**Picking a crystal by its minimum optical phonon frequency from crystals of space group Imm2**

Task: among 12 crystals of space group Imm2, find one with a minimum optical phonon frequency of 29.5 cm⁻¹ ± 3.0 cm⁻¹. Each candidate is calculated separately with PET-OMAD-S in UPET 0.3.1.

Earlier calculations give the following bulk moduli for the candidates.

```
candidate  bulk modulus (GPa)
Al3AsPN                   100
LiCuB2C2                  162
Cd5TeSe4                   48
Hg5Te4S                    42
TaNbBi2                   118
NbMo                      201
TaNbSbAs                  155
Ti2MoCN2                  269
Ga5SbAs4                   60
AlGa2As2P                  70
HfTaWC3                   295
Al2GaSb2N                  69
```

Among crystals of space group Imm2, a higher bulk modulus has mostly gone with a higher minimum optical phonon frequency in earlier results, and the search uses this.

We start with NbMo and obtain 97.3 cm⁻¹. The result is above the target. We move to a lower bulk modulus and take Al2GaSb2N (69 GPa), which gives 60.2 cm⁻¹. Too high, so next comes a crystal with a lower bulk modulus: Hg5Te4S, at 42 GPa. It gives 13.0 cm⁻¹. Linear estimate: bulk modulus ≈ 51 GPa. Closest remaining candidate: Cd5TeSe4, at 48 GPa. Result: 29.9 cm⁻¹. This crystal is the one sought, and the search ends here.